### Which value of the biaxial strain in the (001) plane gives ZrHf4C2N3 (Imm2) the wanted mean nearest-neighbour distance

We sought the biaxial strain in the (001) plane at which the mean nearest-neighbour distance of ZrHf4C2N3 (Imm2) reaches 2.2696 Å, within 0.0040 Å. The mean nearest-neighbour distance was calculated with PBE in VASP 6.6.1. Only -3, -1.5, 0, +1.5 and +3 % are available as settings for the runs.

The run at +1.5 % gives 2.2871 Å. The current result is too high. Because stretching a crystal usually moves its atoms apart, the search moved to −1.5 %, which gave 2.2537 Å. From a straight line through the last two results, the target lies at about −0.1 %. At 0 %, the closest setting, the value is 2.2720 Å. This is within the tolerance, and the search ends.